## Setting the Young's modulus of CaO (rock salt) by varying the share of O replaced by Se

We search for the share of O replaced by Se at which the Young's modulus of CaO (rock salt) equals 84.61 GPa within 4.00 GPa, using PBEsol in VASP. Runs can only be done at 0, 25, 50, 75 and 100 %. Nothing in between is available.

A first run at 0 % gives a value of 195.31 GPa. With the first run at an extreme setting giving too high a value, there was only one way to go, and 50 % was run next, giving 112.15 GPa. A straight line through the two latest runs crosses the target at about 67 %. The run at 75 %, nearest to this, gives 95.47 GPa. A straight line through the last two runs reaches the target at about 91 %. The nearest available setting is 100 %, which gives 85.09 GPa. This lies within the tolerance, and the search ends.